**Determination of the biaxial strain in the (001) plane yielding a specified minimum optical phonon frequency for ScAlN2 (P-4m2)**

A minimum optical phonon frequency of 279.7 cm⁻¹, within 0.8 cm⁻¹, was sought for ScAlN2 (P-4m2) by varying the biaxial strain in the (001) plane. All runs were performed with PET-MAD-S 1.6+D3(BJ) in UPET 0.3.1. The settings available for the runs are limited to -2.4, -1.6, -0.8 and 0 %.

The search was begun at -2.4 %, where 268.7 cm⁻¹ was obtained. With the first run placed at the end of the range and its value found to be too low, the settings on one side were excluded. The calculation at -1.6 % followed and gave 274.6 cm⁻¹. A linear estimate from the last two runs places the target near -0.91 %. The run was made at -0.8 %, the closest setting available, and gave 280.1 cm⁻¹. The target of 279.7 cm⁻¹ was thus met within the tolerance, and no further runs were made.